At which pressure does the density of GaB2PN2 (P3m1) reach 4.388 g/cm³, within 0.020 g/cm³? Calculations with MACE-MPA-0 in MACE 0.3.16 are used to answer this. Calculations are available at 0, 4, 8, 12 and 16 GPa and at no other settings.

A first calculation is made at 0 GPa and returns 4.314 g/cm³.

So far the result is too low. It is known that pressure raises the density, and this points the search toward 4 GPa. The value there is 4.399 g/cm³.

With this result inside the tolerance, the search stops here, having taken two runs.

By interpolation between the runs, a value of exactly 4.388 g/cm³ lies at about 3.48 GPa.